Goal: an electron affinity of 2.35 eV for SnC (zinc blende), within 0.01 eV, by adjusting the thickness of a hydrogen-capped film with (110) faces. Calculations: WC, SIESTA. Before these calculations, the structures had been relaxed with PBE. The only settings available for runs are 3.6, 5.4, 7.2 and 9 Å.

I started at 9 Å, which gives 2.72 eV. The next run uses 5.4 Å and gives 2.35 eV. I chose it because the first run, made at the extreme setting, gave a result that was too high, so only settings on one side were left. That is within the tolerance, so the search ends here.